### HfTi3Si4 (P2_1/m): finding the strain along [100] under uniaxial stress that gives a chosen volume per atom

At what strain along [100] under uniaxial stress does the volume per atom of HfTi3Si4 (P2_1/m) reach 15.454 Å³, within 0.009 Å³? Calculations with PBE in VASP answer this question. Runs are possible at -2.25, -1.5, -0.75 and 0 % and at no other setting.

The search starts at -2.25 %, where the value is 15.335 Å³. At this stage the value is too low. Because stretching a crystal usually gives it more volume, the search moves to -1.5 %. The result is 15.393 Å³.

A straight line through the last two runs reaches the target at about -0.71 %. The nearest available setting is -0.75 %, and it gives 15.454 Å³. This lies within the tolerance. The search ends here.

The following table gathers the runs just described. Their order is the order of execution.

| strain (%) | volume per atom (Å³) |
|---|---|
| -2.25 | 15.335 |
| -1.5 | 15.393 |
| -0.75 | 15.454 |